Which of 13 crystals of four elements has a minimum direct gap of 3.1 eV, within 0.2 eV? The candidates are calculated one by one with HSE06 in VASP 6.6.1. The calculations were performed on structures relaxed beforehand with PBEsol.

Prior to the search, the mean atomic mass of each candidate is known. These values are given below.

| candidate | structure | mean atomic mass (u) |
|---|---|---|
| GaInAsP | Pmm2 | 72.61 |
| Al2Ga2SbAs3 | Amm2 | 67.49 |
| ZnPb2SeS2 | I-4m2 | 103.81 |
| ZrTiPb2O6 | Fm-3m | 64.95 |
| Cs2SnBrCl5 | I4mm | 71.30 |
| CsCuICl | P4/mmm | 89.70 |
| Lu2NbVO8 | C2 | 51.81 |
| Ga4InSbAs4 | R3m | 81.52 |
| RbHf2AlO6 | P4/mmm | 56.54 |
| NaSr2SiI | P4mm | 70.64 |
| Ca2TiSiO6 | P4/mmm | 25.21 |
| InCdSbS | R3m | 95.26 |
| LaScPbO4 | I4mm | 65.01 |

Among crystals of four elements, a higher mean atomic mass has mostly gone with a smaller minimum direct gap in earlier results, and the search makes use of this.

Starting with Ca2TiSiO6, the calculation gives a minimum direct gap of 4.0 eV.

This is too high, so a crystal with a higher mean atomic mass is taken next: Lu2NbVO8, whose mean atomic mass is 51.81 u. It gives 4.2 eV.

Contrary to expectation from the rule of thumb, the result for Lu2NbVO8 moved away from the target. The mean atomic mass is thus only a partial guide, and the search goes on. Since the value is too high, a candidate with a higher mean atomic mass follows, namely LaScPbO4 with 65.01 u. The calculation gives 3.0 eV.

This identifies the crystal sought, after three runs.